Among 11 crystals of three elements, we look for one whose Fermi velocity is 8.5 ×10⁵ m/s, to within 0.3 ×10⁵ m/s. Each candidate is calculated separately with PBE+D3(BJ), using CP2K.

The table below summarizes the mean nearest-neighbour distance of each candidate, taken from earlier calculations.

| candidate | structure | mean nearest-neighbour distance (Å) |
|---|---|---|
| Ag2HgSi | F-43m | 2.862 |
| Cd2SbCl | R3m | 2.778 |
| Ag2HgSn | F-43m | 3.000 |
| InAgAu2 | P-6m2 | 2.760 |
| LiBTe2 | P3m1 | 2.322 |
| Ga2SbN | P-4m2 | 2.211 |
| Cu2AsBr | P3m1 | 2.340 |
| Zn2BiBr | R3m | 2.688 |
| AgAu2Bi | F-43m | 2.970 |
| MgAuSn | half-Heusler | 2.797 |
| TlAuO2 | R-3m | 2.408 |

To choose among the candidates, we use a trend seen in earlier results for crystals of three elements: those with a larger mean nearest-neighbour distance mostly show a higher Fermi velocity.

The calculation for TlAuO2 comes first and gives 3.3 ×10⁵ m/s.

This is too low, so we turn to a crystal with a larger mean nearest-neighbour distance: Ag2HgSi, whose mean nearest-neighbour distance is 2.862 Å. It gives 7.5 ×10⁵ m/s.

A linear estimate gives a mean nearest-neighbour distance of about 2.970 Å. Among the remaining candidates, AgAu2Bi comes closest at 2.970 Å. It gives 10.1 ×10⁵ m/s.

At this point the search has found no crystal that fits. The wanted mean nearest-neighbour distance should lie between 2.862 Å and 2.970 Å, as the results and the guiding rule indicate, and no candidate left to try lies in that range. Across three runs, the closest value was 7.5 ×10⁵ m/s, for Ag2HgSi.